The question is at which biaxial strain in the (0001) plane the density of WS2 (P6_3/mmc) reaches 7.910 g/cm³, within 0.030 g/cm³. I answered it with GFN1-xTB calculations in tblite 0.8.0. Only -2, -1, 0, +1 and +2 % are available as settings for the runs, so intermediate values can't be checked directly.

The first run, at 0 %, gives 8.038 g/cm³. As the value is too high and stretching a crystal usually lowers its density, the search shifts to +1 %. That run gave 7.907 g/cm³. The search ends at +1 %, with 7.907 g/cm³ against 7.910 g/cm³, after two runs in total. For exactly 7.910 g/cm³, interpolation between runs gives a setting of about +0.98 %.